### Ga3As2P (P3m1): biaxial strain in the (0001) plane required for a target mean nearest-neighbour distance

The question is at which biaxial strain in the (0001) plane the mean nearest-neighbour distance of Ga3As2P (P3m1) reaches 2.4453 Å, within 0.0008 Å. Calculations with PBE in the unnamed code answer it. Runs could be performed at 0, +0.5, +1 and +1.5 % and at no other settings.

The initial run at 0 % yields 2.4334 Å. The value so far is too low. Since stretching a crystal usually moves its atoms apart, the next setting is +1 %, which gives 2.4450 Å. With this value inside the tolerance, no further runs are needed.